Task: among 14 crystals of three elements, find one with an effective hole mass of 0.531 mₑ, within 0.070 mₑ. I compute one candidate at a time, using SCAN in VASP. The structures were relaxed beforehand with r2SCAN.

Earlier calculations give the minimum direct gap of each candidate:

```
candidate	minimum direct gap (eV)
Rb2SnAs2 (Ibam)	1.36
MgTi2O5 (Cmcm)	3.31
RbAgSe (half-Heusler)	0.68
MgZn4O5 (I-4m2)	1.48
AlIn7P8 (P-42m)	1.25
Mg4TeS3 (Pm)	2.67
SnSiO4 (P-3m1)	2.35
Si4GeSn (P3m1)	0.58
Zn4Te3Se (I-42m)	1.51
Cd2SeS (Cm)	1.18
TiSiC2 (P3m1)	1.65
Cs3HF2 (Immm)	3.77
ScInN2 (P4/nmm)	1.02
Cs2SnAs2 (Ibam)	1.46
```

Among crystals of three elements, a larger minimum direct gap has mostly gone with a larger effective hole mass in earlier results. This guides my choice.

1. I begin with RbAgSe and get an effective hole mass of 0.400 mₑ.
2. Too low a result was obtained, and the next candidate, ScInN2, was picked for its larger minimum direct gap of 1.02 eV. Its result is 0.502 mₑ.

That matches 0.531 mₑ, so the search ends here.